The Fermi velocity of ZrTiN2 (P4/mmm) should reach 7.327 ×10⁵ m/s, within 0.020 ×10⁵ m/s. The biaxial strain in the (110) plane needed for this is found by PBEsol calculations in VASP. Runs can be made at -1, -0.5, 0, +0.5 and +1 % and at no other settings.

We start at 0 % and obtain 7.517 ×10⁵ m/s. This is too high, and one run does not show which way to go. A second run at -0.5 % gives 7.597 ×10⁵ m/s.

A linear estimate from the last two runs gives about +1.19 %. The closest setting available is +1 %, which yields 7.330 ×10⁵ m/s. This lies within the tolerance, and the search is complete.